Screening crystals that contain ruthenium by Debye temperature

I searched 12 crystals that contain ruthenium for a Debye temperature of 457 K, allowing 10 K. The calculations were made with SevenNet-0 in SevenNet 0.13.0, one candidate after another. For all candidates the mean atomic mass was already available, as follows:

| candidate | structure | mean atomic mass (u) |
|---|---|---|
| PtRuSiGe | Pmn2_1 | 99 |
| SrRu2PbO6 | P4/mmm | 59 |
| Al2FeRu | P4/mmm | 53 |
| Ni2Pt2RhRu | C2 | 119 |
| Sr2NbRuO6 | P4/mmm | 47 |
| TiRu | CsCl type | 74 |
| PtRhRu2 | P3m1 | 125 |
| Ca2ZrRuO6 | C2/m | 37 |
| NiRuGe2 | P2_1 | 76 |
| AlGaCoRu | P4mm | 64 |
| AgRh2Ru | P3m1 | 104 |
| Pd3RuSi8 | Pm-3m | 54 |

Earlier results for crystals that contain ruthenium show that those with a higher mean atomic mass mostly have a lower Debye temperature. I used this to guide the choice of candidates.

Starting with Ni2Pt2RhRu, I obtained a Debye temperature of 283 K.

As the value was too low, I moved to TiRu, whose mean atomic mass of 74 u is lower. It gave 339 K.

The result being too low, the next candidate was Sr2NbRuO6, which has a lower mean atomic mass (47 u). It gave 461 K.

This is the crystal sought. The search took three runs in total.